Sought is a crystal among 14 crystals that contain tungsten whose minimum direct gap is 2.9 eV (within 0.1 eV). Candidates are calculated one after the other with vdW-DF-cx, using SIESTA. From earlier calculations, the following values of mean nearest-neighbour distance are available for the candidates:

| candidate | structure | mean nearest-neighbour distance (Å) |
|---|---|---|
| WTe2 | P6_3/mmc | 2.748 |
| WSe2 | P6_3/mmc | 2.559 |
| Li2TiWO6 | R3 | 1.888 |
| WMoSe4 | P-6m2 | 2.554 |
| WMo2Te4Se2 | P3m1 | 2.681 |
| Sr2CaWO6 | Fm-3m | 2.148 |
| WO3 | P6/mmm | 1.911 |
| WMoTe4 | P-3m1 | 2.742 |
| W2Se3S | P3m1 | 2.514 |
| WTeSe | P-3m1 | 2.630 |
| WMo3S8 | Cm | 2.410 |
| WSe2 | R3m | 2.555 |
| W4Te3S5 | Pm | 2.502 |
| WO3 | ReO3 type | 1.909 |

Previous calculations on crystals that contain tungsten mostly show a smaller minimum direct gap for those with a larger mean nearest-neighbour distance. The search was guided accordingly. First, WO3 (ReO3 type) is tried, giving 1.6 eV. With the result below the target, Li2TiWO6 is calculated next, as its mean nearest-neighbour distance of 1.888 Å is smaller. This yields 2.9 eV. The search is complete at this point. The crystal sought is this one, found after two runs.